At which share of Hf replaced by Y does HfTaSi (Amm2) reach a lattice parameter a of 4.482 Å, to within 0.001 Å? This is settled by PBE calculations run in VASP 6.6.1. Runs can be done at 0, 8.33, 12.5 and 25 % only.

A first run is made at 25 % and gives 4.515 Å. With the starting run at the edge of the range and its value too high, all remaining candidates lie on one side. Result for 12.5 %: 4.485 Å. That step went the right way but not far enough, so the next run goes further, to 8.33 %. It gives 4.482 Å. That is within tolerance, so the search stops here.